To find which of 11 films with (11-20) faces that contain phosphorus has a surface energy of 1.70 J/m², within 0.03 J/m², we run PET-OMat-S calculations in UPET 0.3.1 on one candidate at a time.

From earlier calculations we already know the mean nearest-neighbour distance for each candidate:

| candidate | crystal structure | film | mean nearest-neighbour distance (Å) |
|---|---|---|---|
| Al3AsP2(11-20) | P3m1 | 9.8 Å | 2.373 |
| BP(11-20) | wurtzite | 14.4 Å | 1.938 |
| InB3Sb2P2(11-20) | R3m | 7.4 Å | 2.122 |
| CdGeP2(11-20) | R3m | 4.0 Å | 2.324 |
| Sc2BiP(11-20) | P6_3/mmc | 3.8 Å | 2.656 |
| Ga4SbAsP2(11-20) | R3m | 8.1 Å | 2.419 |
| Li2Zn2AsP(11-20) | R3m | 4.1 Å | 2.426 |
| SrZrPI(11-20) | R3m | 8.1 Å | 2.745 |
| BeSiP2(11-20) | R3m | 10.8 Å | 2.163 |
| RbTiPBr2(11-20) | P-6m2 | 8.4 Å | 2.672 |
| Cs4PBr(11-20) | R-3m | 9.4 Å | 3.468 |

Earlier results show a rule for films with (11-20) faces that contain phosphorus: if the mean nearest-neighbour distance is larger, the surface energy is mostly lower. The choice follows this rule.

Candidate one is Ga4SbAsP2(11-20), and its surface energy is 0.50 J/m².

The result is below the target, so we move to a smaller mean nearest-neighbour distance. The crystal BP(11-20), at 1.938 Å, gives 1.69 J/m².

That is close enough to the target of 1.70 J/m², so this crystal is the answer.